We look among 8 crystals of space group I-4m2 for a band gap of 2.97 eV within 0.10 eV, calculating one candidate after another with LDA in GPAW.

Known mean nearest-neighbour distances of the candidates, from earlier calculations:

| candidate | mean nearest-neighbour distance (Å) |
|---|---|
| GeBiSbTe4 | 2.95 |
| GeSb2Te2Se2 | 2.82 |
| Sc2SeO2 | 2.12 |
| LuNbSi2O8 | 1.71 |
| ZnCd2Se3 | 2.51 |
| LuTaSi2O8 | 1.71 |
| HfTiO4 | 1.96 |
| GaIn2AsP2 | 2.47 |

The choice is guided by earlier results for crystals of space group I-4m2: a larger mean nearest-neighbour distance mostly means a smaller band gap. For GeSb2Te2Se2, tried first, the band gap comes out at 0.00 eV. Too low. Next is LuNbSi2O8, whose mean nearest-neighbour distance is smaller (1.71 Å). Result: 2.95 eV. So this crystal is the one sought.